Candidates among crystals that contain aluminium with a prescribed effective hole mass

Among 15 crystals that contain aluminium, a crystal with an effective hole mass of 2.703 mₑ, within 0.070 mₑ, is sought. Calculations with LDA in SIESTA are carried out for one candidate after another. The following table lists the candidates together with their band gap, taken from earlier calculations.

| candidate | structure | band gap (eV) |
|---|---|---|
| Al2Ga2In4Se5S3 | Pm | 0.8 |
| Al4GaN5 | R3m | 2.9 |
| AlGa2AsP2 | Imm2 | 1.4 |
| AlB2PN2 | I-4m2 | 0.9 |
| Al2Ga2InAs5 | Cm | 0.8 |
| ZnAl3GaCdO8 | R3m | 3.0 |
| Al8Te3Se3S2 | Pm | 0.8 |
| Zn2Al3InO8 | R-3m | 3.0 |
| NbAlO4 | C2/m | 3.4 |
| Al5As3P2 | R3m | 1.3 |
| Al4Sb3As | P3m1 | 0.4 |
| Al4SbAsP2 | Cm | 0.7 |
| GaAl3As4 | P-43m | 1.1 |
| Zn2AlAgSe4 | I-42m | 1.1 |
| AlGaSbAs | Cm | 0.3 |

In the earlier results for crystals that contain aluminium, the effective hole mass was mostly larger for crystals whose band gap is larger. This trend guided the order in which candidates were examined.

1. First, Al2Ga2In4Se5S3 is calculated, giving an effective hole mass of 0.223 mₑ.
2. A crystal with a larger band gap is required, as the last value is too low. NbAlO4, whose band gap is 3.4 eV, yields 2.683 mₑ.

The target 2.703 mₑ is thereby met, so this crystal was taken as the one looked for.